### The density of GaAlAs2 (P-4m2) as a function of biaxial strain in the (001) plane: locating the target

This part of the work searches over biaxial strain in the (001) plane for GaAlAs2 (P-4m2) until its density matches 4.456 g/cm³ to within 0.007 g/cm³, using PBEsol calculations in VASP. The available settings are -1.6, -0.8, 0, +0.8 and +1.6 %, and nothing in between can be run.

The first run, at 0 %, gives 4.488 g/cm³.
Our current value is too high, and stretching a crystal usually lowers its density. That tells us which side to search, so the next setting was +0.8 %, giving 4.451 g/cm³.
With that inside the tolerance, we can stop. The search used two runs altogether.
Between the runs, the value would hit exactly 4.456 g/cm³ at roughly +0.692 %, going by interpolation.